**Screening crystals of space group C222 by density**

The aim is to find, among 9 crystals of space group C222, one whose density comes to 6.96 g/cm³, within 0.20 g/cm³. I ran PBE in GPAW 26.7.0 for one candidate at a time.

For all candidates the mean atomic mass was known beforehand, as listed here.

```
candidate,mean atomic mass (u)
V2WGe6,80
Nb2WGe6,89
ZnGa8Pt,82
Zr2GeO6,39
Ta2NbGe6,99
Hf3TiSi8,67
ZrHf2O6,60
Ta2WGe6,109
MgZn4CdSe2S4,57
```

Among crystals of space group C222, the earlier calculations mostly pair a higher mean atomic mass with a higher density. I applied this rule only to crystals of space group C222 when choosing the next candidate.

1. For the first candidate, Zr2GeO6, I obtained 2.86 g/cm³.
2. The value lies below the target, so I went on to Hf3TiSi8, whose mean atomic mass is higher (67 u). It gave 7.08 g/cm³.

That matches the target of 6.96 g/cm³ within the tolerance, which makes this crystal the one sought. The search took two runs.